Calculations with PET-OMAD-S in UPET 0.3.1 determine which pressure brings the Poisson's ratio of ZrH2 (I4/mmm) to 0.397, within 0.001. The settings at which a run can be performed are 0, 5, 10 and 15 GPa, and no intermediate values are available.

The search starts at 0 GPa, which gives 0.416. Because the starting setting lies at the edge of the range and its result is too high, the remaining settings all lie on one side. Of these, 10 GPa is run next and yields 0.400. The value approached the target but did not reach it. The next setting, 15 GPa, lies further on and gives 0.395. The search stops here without success. 0.397 falls between the results for 10 GPa and 15 GPa, which are adjacent settings, and neither comes within the tolerance. The nearest value, 0.395, belongs to 15 GPa. Interpolating linearly gives about 13.0 GPa for the target.